A search was undertaken among 14 films that contain lithium for a work function of 4.92 eV, within 0.08 eV. Candidates are treated individually, with PBEsol in VASP. The mean nearest-neighbour distance of each candidate is known from earlier calculations and is listed below.

\begin{tabular}{lrrr}
\hline
candidate & crystal structure & film & mean nearest-neighbour distance (Å) \\
\hline
Li2Pt3B(001) & P4\_332 & 5.1 Å & 2.2495 \\
Li9Al4(001) & P-1 & 15.4 Å & 2.6843 \\
KLi2(001) & – & 8 Å, Li at the surface & 3.2594 \\
Li2AgSn2(001) & I4\_1/amd & 5.0 Å & 2.7012 \\
LiBi(110) & P4/mmm & 7.1 Å & 3.1290 \\
LiNiO2(100) & C2/m & 7.1 Å & 1.8581 \\
LiMg7(11-20) & P-6m2 & 4.8 Å & 3.0614 \\
LiZn2HgP2(110) & – & 8 Å, Hg at the surface & 2.4666 \\
LiSc(0001) & – & 10 Å, Sc at the surface & 3.0527 \\
LiSc2Pt(110) & Heusler & 6.9 Å & 2.7695 \\
Li3Ag(0001) & P6\_3/mmc & 11.6 Å & 2.7313 \\
LiBi2(010) & Cmcm & 7.6 Å & 3.0069 \\
Li2CdGe2Sn(11-20) & R3m & 6.7 Å & 2.6902 \\
Li2GaPTe(110) & P4/mmm & 5.0 Å & 2.5298 \\
\hline
\end{tabular}

Earlier results for films that contain lithium show that those with a larger mean nearest-neighbour distance mostly have a smaller work function, and this guides the choice of candidates.

The search started from KLi2(001), for which the calculated work function is 2.76 eV.

The last result is too low, so a crystal with a smaller mean nearest-neighbour distance was taken next: LiZn2HgP2(110), with a mean nearest-neighbour distance of 2.4666 Å. It gave 4.95 eV.

This crystal is therefore the one sought, and the search is concluded after two runs.